Which of 9 sheets that contain bismuth has an energy above the bulk of 0.328 J/m², within 0.008 J/m²? The energy above the bulk is calculated with MACE-MPA-0+D3(BJ) in MACE, one candidate at a time. The table below lists the layer spacing of every candidate, taken from earlier calculations.

| candidate | form | layer spacing (Å) |
|---|---|---|
| LiBiBr2Cl2 | 3 layers | 4.9556 |
| BiSbS3 | 2 layers | 9.0042 |
| BiSb3Te3Se3 | 2 layers | 9.7870 |
| InBi4SbTe9 | 2 layers | 10.1095 |
| Bi4Se3S3 | 2 layers | 9.3821 |
| BiSb5Te9 | 2 layers | 10.0125 |
| LaBiS2O | 2 layers | 13.7711 |
| BiSbSe3 | 2 layers | 9.4418 |
| BiSbTe3 | 2 layers | 10.1123 |

Earlier results show a trend for sheets that contain bismuth. Those whose layer spacing is larger mostly have a higher energy above the bulk, and this guides the selection.

We start with BiSb3Te3Se3: 0.453 J/m². Too high. Next is BiSbS3, whose layer spacing is smaller at 9.0042 Å. Result: 0.290 J/m². The last two results, on a straight line, place the target near a layer spacing of 9.1867 Å. We take Bi4Se3S3, the closest of the rest at 9.3821 Å, and obtain 0.337 J/m². No untried candidate has a layer spacing between 9.0042 Å and 9.3821 Å, the range that the results and the search rule point to. The search therefore ends without a result after three runs. The closest computed value was Bi4Se3S3's, 0.337 J/m².